### The mean nearest-neighbour distance of Sn3Te2Se (P-3m1) as a function of the pressure

The question here is at which pressure the mean nearest-neighbour distance of Sn3Te2Se (P-3m1) comes to 3.07 Å, to within 0.01 Å. Calculations with PET-OMAD-S in UPET are used to find it. Calculations can be run only at the settings 0, 2, 4 and 8 GPa.

We start with 8 GPa and obtain 2.93 Å. The result is too low. Physics helps with the next choice here: pressure usually brings the atoms closer together. Following this, we move to 4 GPa, which gives 2.99 Å. Fitting a straight line to the last two points, we expect the target at roughly -1.3 GPa. The closest available choice, 0 GPa, yields 3.06 Å. This value is close enough to the target, so the search is finished.